### Searching crystals that contain gallium for a given band gap

In this exercise we search among 12 crystals that contain gallium for one whose band gap is 0.445 eV within 0.100 eV. Each candidate is calculated in turn with optB88-vdW in SIESTA.

For each candidate, the volume per atom has been calculated before, and we gather these values in the table below.

\begin{tabular}{lrr}
\hline
candidate & structure & volume per atom (Å³) \\
\hline
La3GaIn4 & I4/mcm & 29.03 \\
NbGa3 & I4/mmm & 16.38 \\
AlGa3In2As6 & Cm & 25.88 \\
Sc2GaInO6 & R3 & 11.79 \\
LuGa2Ni2C & I4/mmm & 15.00 \\
GaP & P6\_3/mmc & 24.94 \\
LuAlGa2S6 & R3 & 20.38 \\
LuAlGa2Se6 & R3 & 24.02 \\
GaAlN2 & P3m1 & 11.30 \\
AlGa2AsP2 & P3m1 & 22.24 \\
YGaN2 & R-3m & 12.34 \\
AlGaIn2O6 & Cm & 12.19 \\
\hline
\end{tabular}

Earlier results for crystals that contain gallium show that volume per atom and band gap mostly move in opposite directions, so that a larger volume per atom tends to go with a smaller value of band gap. We use this to guide the choice among the candidates.

The first candidate is YGaN2, and its band gap comes out as 1.564 eV. We are above the target and therefore move to a larger volume per atom. For LuAlGa2S6, at 20.38 Å³, we find 1.010 eV. A straight line through the last two results puts the target at a volume per atom of about 28.58 Å³. Of the candidates left, La3GaIn4 comes nearest with 29.03 Å³, and it gives 0.000 eV. The straight line through the two latest results meets the target at a volume per atom of about 25.22 Å³. Among the remaining crystals GaP, with 24.94 Å³, is closest, and its result is 0.404 eV. We have therefore found the crystal we were looking for, after four runs in total.